The question is which of 14 crystals of three elements has a Debye temperature of 286.17 K, within 10.00 K. The Debye temperature was calculated for one candidate at a time, with PET-OMat-S in UPET. The table below gives the mean nearest-neighbour distance of the candidates, taken from earlier calculations.

```
candidate  structure  mean nearest-neighbour distance (Å)
Li5InP        P4/mmm                                2.607
RbLaSi4       C222_1                                2.680
NbCrN2          Imma                                2.110
Ni6PdPt       P4/mmm                                2.572
Fe3Ni2Pd        C2/m                                2.489
MgPb2S3        P-3m1                                2.828
Cr2AsP         P-6m2                                2.446
Ni2PtRu         R-3m                                2.575
Zr5SiN8         R-3m                                2.058
CoNi6Pt       P4/mmm                                2.486
Li2VO3            Cc                                1.938
Ta3Si5Ge          C2                                2.586
Sn2Bi2Se5         Cm                                2.831
ScWC2       P6_3/mmc                                2.210
```

The choice of the next candidate is guided by earlier results for crystals of three elements, in which a larger mean nearest-neighbour distance mostly coincided with a lower Debye temperature.

For the first candidate, MgPb2S3, the Debye temperature comes out as 251.38 K.

The value is too low. Moving to a smaller mean nearest-neighbour distance, the next candidate was RbLaSi4, with 2.680 Å, and it gave 286.26 K.

The result agrees with 286.17 K, which identifies this crystal as the one sought.